Which biaxial strain in the (0001) plane gives the wanted volume per atom for SiGe3 (P3m1)

The question was which biaxial strain in the (0001) plane brings the volume per atom of SiGe3 (P3m1) to 22.8 Å³, give or take 0.1 Å³. I answered it with GFN1-xTB runs in tblite 0.8.0. Keep in mind that the settings are limited to -4.5, -3, -1.5 and 0 %.

At 0 %, the result was 23.7 Å³. So far the value is too high. Since stretching a crystal usually gives it more volume, the next setting should be -3 %. It gives 22.7 Å³.

This lies within the tolerance of the target. The search took two runs. Interpolating between runs, exactly 22.8 Å³ would be reached at about -2.70 %.